The aim was to find the biaxial strain in the (001) plane at which MnFeNi3Pt3 (P-4m2) has a strain normal to the plane of 3.02 %, to within 0.30 %, using MACE-MPA-0 calculations in MACE. The available runs are restricted to -3, -1.5, +1.5 and +3 %, and intermediate settings were not computed.

At +3 %, the starting point, the result is -3.21 %. It is known that a crystal that is stretched in a plane usually gets thinner across it. As the value so far is too low, the search turned to -1.5 %, where the result was 1.60 %. From a straight line through the two latest points, the target should lie at about -2.8 %. The closest setting, -3 %, gives 3.18 %. That is close enough to the target, 3.02 %, and the search stops here after three runs.